Question: at which strain along [0001] under uniaxial stress does the density of MgZnSe2 (R3m) reach 4.329 g/cm³, within 0.004 g/cm³? We answer this with PET-OMAD-S+D3(BJ) calculations in UPET. Runs are only possible at -1.5, 0, +1.5 and +3 %.

The search begins at 0 %, with a result of 4.388 g/cm³. The search stands at a value that is too high. It is known that stretching a crystal usually lowers its density. Following that, the next setting is +1.5 %. It gives 4.361 g/cm³. Drawing a straight line through the last two results gives about +3.3 %. The next run is at +3 %, the nearest option. The result is 4.332 g/cm³. This matches 4.329 g/cm³ within the tolerance. No further runs are needed.